At which biaxial strain in its plane does the mean nearest-neighbour distance of Sb2Te3 (single layer) come to 3.0064 Å, within 0.0009 Å? We determine this with LDA in VASP. Calculations are possible at -1, -0.5, 0, +0.5 and +1 % and at no intermediate or further settings.

Our first run uses 0 % and returns 2.9979 Å. The current result is too low. It is known that stretching a crystal usually moves its atoms apart. The search accordingly steps to +1 %, where the value becomes 3.0070 Å.

With this value inside the tolerance, no further run is needed. By interpolation, we estimate that exactly 3.0064 Å lies at about +0.934 %.